Using SCAN in GPAW, we work through 14 crystals of space group P3m1, one at a time, in search of a band gap of 1.7 eV within 0.1 eV. We use crystal structures that were relaxed beforehand with r2SCAN.

The table below lists the known mean atomic mass of every candidate.

```
candidate    mean atomic mass (u)
Mg3HgS4                      50.2
HgCdSe2                     117.7
GaBP2                        35.6
Ge3Sn2Pb4C3                 110.0
Si5Ge6Pb                     65.3
ScCuS2                       43.2
AlSiCN                       20.3
LiScS2                       29.0
ZnCdTe2                     108.2
ZrSi2C3                      30.6
Si5Sn                        43.2
In2Cu2Au                    110.7
Al6SbAs3P2                   47.5
InAuPd2Sn                   128.7
```

Earlier results establish a rule that holds for crystals of space group P3m1: as the mean atomic mass rises, the band gap mostly falls. This rule steers the search.

For the first candidate, Ge3Sn2Pb4C3, the calculation yields 0.0 eV.

To bring the result up, we take a crystal with a lower mean atomic mass, namely Mg3HgS4 at 50.2 u. Its result is 1.7 eV.

The value lies within the tolerance, so this is the crystal in question and no further candidates need checking.